Question: at which pressure does the volume per atom of HfTiV4H8 (I-4) reach 7.267 Å³, within 0.030 Å³? We answer it with calculations using PBE in VASP. The available settings are 0, 4, 8 and 16 GPa. There are no runs at any other setting.

Starting point: 4 GPa, which gives 7.710 Å³. Current value: too high. The physics says that pressure lowers the volume per atom, so the next setting is 16 GPa, and it yields 7.270 Å³. That is close enough to 7.267 Å³, within the tolerance, so the search ends after two runs.